My aim was to find the biaxial strain in the (001) plane for which the density of states near the Fermi level of Mn6GaInN2 (P4/mmm) comes to 0.763 states/eV per atom with an accuracy of 0.007 states/eV per atom. I did this with PBEsol in Quantum ESPRESSO 7.5. Runs were possible only at -4.5, -3, -1.5 and 0 %, so I had to choose from these values.

I began with a run at 0 %, which gave 0.797 states/eV per atom.

Since I had started at one end of the range and the result was too high, I could only move in one direction. I chose −1.5 % next, and it gave 0.760 states/eV per atom.

The result is within the tolerance, which ended the search after two runs.

Between the runs, the value should pass exactly 0.763 states/eV per atom at about −1.38 %, according to an interpolation.